We look for the biaxial strain in the (0001) plane that brings the density of MgZn2O3 (P-3m1) to 5.50 g/cm³, allowing a deviation of 0.02 g/cm³. The runs are PBE calculations carried out in CP2K. Here the available settings are 0, +1.5, +3 and +4.5 %, and results exist for no others.

The search opens with a run at 0 %, which gives 5.60 g/cm³. As the value we have is too high, we use the fact that stretching a crystal usually lowers its density to decide where to go next. This points to +3 %, for which the calculation gives 5.38 g/cm³. Drawing a straight line through the last two results, we expect the target near +1.4 %. We therefore run at +1.5 %, the closest available setting, and obtain 5.49 g/cm³. With this result inside the tolerance, the search is finished.